The mean nearest-neighbour distance of SiC (P6_3mc) as a function of biaxial strain in the (0001) plane

The aim was to find the biaxial strain in the (0001) plane at which SiC (P6_3mc) has a mean nearest-neighbour distance of 1.894 Å, to within 0.001 Å, using PET-MAD-S 1.6 calculations in UPET 0.3.1. The available runs are restricted to 0, +0.8, +1.6 and +2.4 %, and intermediate settings were not computed.

A first calculation at 0 % yields 1.886 Å.

The value so far is too low, and since stretching a crystal usually moves its atoms apart, the next run moved to +0.8 %, which gave 1.894 Å. That is close enough to the target, 1.894 Å, and the search stops here after two runs.